Which strain along [0001] under uniaxial stress gives BeO (wurtzite) a transverse strain of 0.126 %, within 0.020 %? Runs with PET-OMAD-S+D3(BJ) in UPET 0.3.1 settle the question. Calculations are available only at the following settings: -1.6, -0.8, +0.8 and +1.6 %.

The first run, at +1.6 %, gives -0.212 %.
The result is too low, and because a crystal that is stretched in one direction usually shrinks across it, the next setting is -0.8 %. It yields 0.130 %.
With this value inside the tolerance, the search is complete after two runs.
An interpolation between the runs gives about -0.772 % for exactly 0.126 %.